# Finding the biaxial strain in the (0001) plane at which Ta2V3Si (P6_3/mmc) reaches a target mean nearest-neighbour distance

We sought the biaxial strain in the (0001) plane at which the mean nearest-neighbour distance of Ta2V3Si (P6_3/mmc) reaches 2.597 Å, within 0.002 Å, using PBE calculations in VASP 6.6.1. Within this study, runs can be made at 0, +1.5, +3 and +4.5 % and at no other setting.

The first run, at +1.5 %, gives 2.623 Å. At this stage the result was too high. It is known that stretching a crystal usually moves its atoms apart, so 0 % was chosen next, giving 2.597 Å. This lies within the tolerance, and the search for 2.597 Å ended after two runs.